Search over the strain along [100] under uniaxial stress for CaMnSeS (Cm), target volume per atom 20.507 Å³, tolerance 0.010 Å³. Method PBEsol, program GPAW 26.7.0. Runs can be set up at -1.6, -0.8, 0, +0.8 and +1.6 %. Intermediate settings are not possible.

First run at 0 %: 20.571 Å³. The value is too high. Stretching a crystal usually gives it more volume, so the search moves to -0.8 %, which gives 20.508 Å³. The target was 20.507 Å³, and this result is within tolerance. Done.